## Setting the volume per atom of NaLiNb2O6 (R3) through the choice of strain along [0001] under uniaxial stress

At which strain along [0001] under uniaxial stress does the volume per atom of NaLiNb2O6 (R3) reach 11.445 Å³, within 0.010 Å³? PBEsol calculations in VASP answer this. Calculations are limited to the settings -2, -1, 0, +1 and +2 %.

A first calculation at 0 % yields 11.339 Å³. So far the result is too low, and stretching a crystal usually gives it more volume. The search therefore moves to +2 % and obtains 11.452 Å³. The result is close enough to 11.445 Å³, and the search ends here. Exactly 11.445 Å³ would require about +1.88 %, by interpolation between the runs.